## The lattice parameter a of LiAgO (half-Heusler) as a function of pressure

The aim is to find the pressure that brings the lattice parameter a of LiAgO (half-Heusler) to 5.1897 Å, to within 0.0300 Å. Calculations use PBE in CP2K. Only the settings 0, 5, 10 and 20 GPa are available for runs.

The first run, at 0 GPa, gives 5.4260 Å. It is known that pressure usually shortens the lattice parameters. As the current value is too high, the search moves to 5 GPa and obtains 5.3185 Å. The linear estimate from the last two runs is about 11.0 GPa. At 10 GPa, the nearest setting available, the result is 5.2352 Å. Still short of the target, though in the right direction, we continue to 20 GPa and get 5.1083 Å. Among the available settings, none meets 5.1897 Å within the tolerance. The two neighbours 10 GPa and 20 GPa enclose it, with 10 GPa closest at 5.2352 Å. Linear interpolation between their results gives about 13.6 GPa.